## Determination of the pressure at which ZrPtGe (half-Heusler) attains a target volume per atom

Calculations with PBE in SIESTA were used to establish the pressure at which ZrPtGe (half-Heusler) attained a volume per atom of 19.445 Å³, with a tolerance of 0.040 Å³. The grid of settings comprised 0, 2, 4 and 6 GPa only.

Starting at 6 GPa, we obtained 19.258 Å³. The run so far had given a value that was too low. The next setting, 4 GPa, was taken on the side indicated because pressure lowers the volume per atom. It yielded 19.473 Å³. This agreed with the target of 19.445 Å³ within the tolerance, and no more runs were needed after two runs. The setting at which exactly 19.445 Å³ would be reached, interpolated between the runs, was about 4.26 GPa.